The question addressed here is which of 9 films that contain calcium has a band gap of 2.532 eV, within 0.100 eV. The band gap is calculated with PBEsol in Quantum ESPRESSO for one candidate at a time. As a starting point, the table below collects the mean nearest-neighbour distance of each candidate, as obtained in earlier calculations.

```
candidate	crystal structure	film	mean nearest-neighbour distance (Å)
CaAl2Si2(11-20)	P-3m1	6.2 Å	2.574
CaSnO3(0001)	R-3	20.3 Å	2.103
SrCaTi2O6(100)	I-42m	8.1 Å	1.980
CaLaAlO4(100)	I4mm	5.6 Å	2.012
CaLi2(100)	I4/mmm	13.3 Å	3.165
CaCo2As2(101)	–	11 Å, As at the surface	2.384
CaMgSi(001)	Pnma	8.2 Å	2.751
Ba2CaF6(11-20)	P-3m1	8.5 Å	2.410
CaMgO2(10-10)	R-3m	3.7 Å	2.067
```

For films that contain calcium, earlier results indicate that a larger mean nearest-neighbour distance mostly comes with a smaller band gap. This relation is used to direct the search.

1. Starting with CaLi2(100), the calculation gives a band gap of 0.000 eV.
2. Because the value is below the target, CaAl2Si2(11-20) is tried next, since its mean nearest-neighbour distance of 2.574 Å is smaller. It returns 0.000 eV.
3. With the value too low, the next choice is CaMgO2(10-10), which has a smaller mean nearest-neighbour distance of 2.067 Å and gives 2.478 eV.

It follows that this is the crystal being looked for, found after three runs.